The task is to find the biaxial strain in the (001) plane at which BaSe (rock salt) has a mean nearest-neighbour distance of 3.3229 Å, to within 0.0020 Å. Each run uses MACE-MPA-0 in MACE. Runs can only be done at 0, +0.8, +1.6 and +2.4 %. Nothing in between is available.

The first run, at 0 %, gives 3.3346 Å. With the first run at an extreme setting giving too high a value, there was only one way to go, and +1.6 % was run next, giving 3.3128 Å. A straight line through the two latest runs crosses the target at about +0.86 %. The run at +0.8 %, nearest to this, gives 3.3234 Å. This meets the tolerance, which ends the search after three runs.